Target for Ta3AlCo8 (R3m): a lattice parameter a of 4.768 Å, within 0.006 Å. I vary the pressure and calculate each setting with EAM in LAMMPS. Runs are possible at 0, 5, 10 and 15 GPa only, so I have to work with those points.

Run 1, at 0 GPa, gives 4.810 Å. The last result is too high, and pressure usually shortens the lattice parameters. I therefore chose 10 GPa as the next setting. Result: 4.728 Å. The linear estimate from the last two runs is about 5.1 GPa. Nearest setting available: 5 GPa. Result: 4.767 Å. Close enough to 4.768 Å. I stop the search after three runs.

I list the runs above again in the table, in the order in which they were made.

| pressure (GPa) | a (Å) |
|---|---|
| 0 | 4.810 |
| 10 | 4.728 |
| 5 | 4.767 |